## Crystals that contain oxygen screened for a target mean nearest-neighbour distance

A crystal with a mean nearest-neighbour distance of 1.9573 Å (tolerance 0.0080 Å) is sought among 8 crystals that contain oxygen. Each candidate is calculated in turn, using PBEsol+U in VASP 6.6.1. The candidates are listed with their known mean atomic masses:

```
candidate           structure  mean atomic mass (u)
Mg2GeO4                 I-42d                  26.5
LaCuO2                   R-3m                  58.6
Ba2ZnTeO6               Fm-3m                  56.4
HfSn3O8                  Cmmm                  55.2
ZnAl3GaCdO8               R3m                  32.6
PbTiO3       cubic perovskite                  60.6
HfSnO4                 I4_1md                  60.2
TiAg2MoO6              P4/mmm                  45.6
```

For crystals that contain oxygen, a higher mean atomic mass has mostly been found together with a larger mean nearest-neighbour distance in earlier results. The next candidate was selected on this basis.

Starting with PbTiO3, a mean nearest-neighbour distance of 2.1369 Å is obtained.

Too high. Next is TiAg2MoO6, whose mean atomic mass is lower (45.6 u). Result: 2.0450 Å.

Linear estimate: mean atomic mass about 31.3 u. The closest remaining candidate is ZnAl3GaCdO8, at 32.6 u. Result: 1.9417 Å.

No untried candidate lies between 32.6 u and 45.6 u in mean atomic mass, which is the range indicated for the wanted crystal by the results and the search rule. The search was therefore stopped after three runs. Closest value recorded: 1.9417 Å, for ZnAl3GaCdO8.